# Screening films with (10-10) faces for a target ionisation energy

Goal: find which of 11 films with (10-10) faces has an ionisation energy of 3.6 eV, within 0.1 eV. The ionisation energy is calculated for one candidate at a time with PBE in SIESTA. Band gap of each candidate, from earlier calculations:

\begin{tabular}{lrrr}
\hline
candidate & crystal structure & film & band gap (eV) \\
\hline
MgZn3CdGeO6(10-10) & – & 10 Å, Ge at the surface & 1.45 \\
Al6As5P(10-10) & P31m & 18.1 Å & 1.57 \\
Ga5InAs3P3(10-10) & P31m & 18.1 Å & 1.05 \\
MgTe(10-10) & P6\_422 & 6.5 Å & 1.92 \\
NaS(10-10) & P-62m & 17.6 Å & 0.23 \\
InP(10-10) & wurtzite & 7.3 Å & 1.27 \\
MgZn3CdCuO6(10-10) & – & 10 Å, Cu at the surface & 0.33 \\
TiSiC2(10-10) & P6\_3mc & 13.8 Å & 0.31 \\
CaLiAs(10-10) & P-62m & 18.6 Å & 1.09 \\
HgTe(10-10) & P3\_121 & 14.9 Å & 1.03 \\
BeO(10-10) & wurtzite & 11.7 Å & 6.13 \\
\hline
\end{tabular}

In films with (10-10) faces, band gap is a useful guide, since earlier results mostly pair a larger band gap with a higher ionisation energy. The first candidate is MgZn3CdGeO6(10-10). Its ionisation energy comes out as 5.5 eV. Since the value is too high, NaS(10-10) is tried next for its smaller band gap of 0.23 eV. It gives 3.6 eV. That matches the target of 3.6 eV within the tolerance. Search done after two runs.